### The longitudinal speed of sound of crystals of space group I4/mmm: a screening study

This search looks among 12 crystals of space group I4/mmm for a longitudinal speed of sound of 6.16 km/s within 0.10 km/s. Candidates are taken one by one, and each is calculated with r2SCAN in the unnamed code. The following table collects the volume per atom of the candidates, as obtained in earlier calculations.

| candidate | volume per atom (Å³) |
|---|---|
| Zr2HfCN2 | 12.216 |
| TaNb2 | 18.006 |
| PtRhRu2 | 13.963 |
| Sc2Ga4FeGe2 | 17.030 |
| TiIr3 | 14.351 |
| ThAl8Ni4 | 14.594 |
| Al4Co2RhRu | 12.289 |
| SrO2 | 13.924 |
| Cu5Ag3 | 13.714 |
| NbMo2 | 16.359 |
| Nb2W2C3 | 11.979 |
| Ta2NbC3 | 11.160 |

We can use a trend from earlier results for crystals of space group I4/mmm: those with a larger volume per atom mostly show a lower longitudinal speed of sound.

1. Zr2HfCN2 is the first candidate. Its result is 7.43 km/s.
2. The result lies above the target, so we pick ThAl8Ni4, whose volume per atom of 14.594 Å³ is larger. Its result is 6.58 km/s.
3. A linear estimate from the last two results places the target near a volume per atom of 15.769 Å³. The nearest remaining candidate is NbMo2 (16.359 Å³), which yields 6.24 km/s.

This crystal therefore meets the target of 6.16 km/s, and the search is complete.